The 13 sheets that contain gallium are searched for a minimum direct gap of 1.589 eV, within 0.060 eV, by calculating one candidate at a time with PBE+D3(BJ) in GPAW.

Earlier calculations provide the mean nearest-neighbour distance of every candidate, listed below.

```
candidate,form,mean nearest-neighbour distance (Å)
Ga5InSe4S2,2 layers,2.432
Ga4TeSe2S,2 layers,2.461
Ga2In4TeSe5,2 layers,2.598
Ga2Te2ICl,3 layers,2.483
GaSbSe2S,"parallel, Se over Se",2.626
GaIn3Te4,3 layers,2.732
Ga8Se5S3,2 layers,2.411
AlGaCl6,single layer,2.343
GaN,single layer,1.885
GaTeCl,2 layers,2.367
Ga2In2Se3S,single layer,2.482
Ga3Se2S,single layer,2.428
Ga5In3Se8,single layer,2.515
```

For sheets that contain gallium, earlier results link a larger mean nearest-neighbour distance mostly to a smaller minimum direct gap. The search uses this to choose candidates.

The search starts with Ga4TeSe2S, whose minimum direct gap comes out as 1.405 eV. To bring the value up, Ga3Se2S with a smaller mean nearest-neighbour distance (2.428 Å) is calculated next: 2.276 eV. Too high, hence a larger mean nearest-neighbour distance. Ga5InSe4S2, at 2.432 Å, gives 1.587 eV. The result is within the tolerance, and this crystal is the one sought.